The aim is to identify the thickness of a film with (100) faces for which YClO (P4/nmm) exhibits an ionisation energy of 6.167 eV within 0.060 eV. The calculations employ PBE as implemented in GPAW 26.7.0. The available runs are restricted to settings of 3.9, 5.9, 7.8 and 9.8 Å.

We begin at 3.9 Å, which gives 7.216 eV. A result that is too high at the outermost setting leaves only one direction open. The subsequent run therefore used 5.9 Å, for which the value was 6.699 eV. Moving further in the same direction, a run at 9.8 Å is performed, giving 5.957 eV. Since the target is bracketed by the runs at 5.9 Å and 9.8 Å, an intermediate setting, 7.8 Å, is chosen. It yields 6.197 eV. With this result inside the tolerance, the search is complete after four runs in total.